Matching a required electronic permittivity among crystals of three elements

Task: find which of 13 crystals of three elements has an electronic permittivity of 3.3, within 0.1. Electronic permittivity is calculated one candidate at a time with PBEsol in VASP 6.6.1.

The band gap of each candidate is known from earlier calculations and is listed below.

```
candidate	structure	band gap (eV)
VInO3	R-3	2.183
LiTaO3	Cmcm	3.645
Sr4SeS3	Pm-3m	2.205
SrTiO3	R3c	2.047
NaAgBr2	R-3m	1.994
CsKBr2	P-3m1	4.237
CsK3F4	Pm-3m	5.015
MgCdSe2	I-42d	1.488
Al2CO	P-6m2	1.788
MgSiAs2	Pna2_1	1.343
Y2Hf2O7	C2/m	4.327
K3ZnH5	I4/mcm	3.512
ZnWO4	P2/c	2.794
```

For crystals of three elements, earlier results link a larger band gap to a lower electronic permittivity in most cases. This trend guides which candidate comes next.

The first candidate is MgCdSe2, with an electronic permittivity of 5.9. The result is above target. Next is ZnWO4, with a larger band gap of 2.794 eV, giving 5.5. CsKBr2 follows, chosen for its larger band gap of 4.237 eV. Result: 2.7. Estimating linearly, the target corresponds to a band gap of about 3.928 eV. LiTaO3, at 3.645 eV, is run next and gives 3.3. That meets the target within the tolerance. This crystal is the one sought, and the search ends here.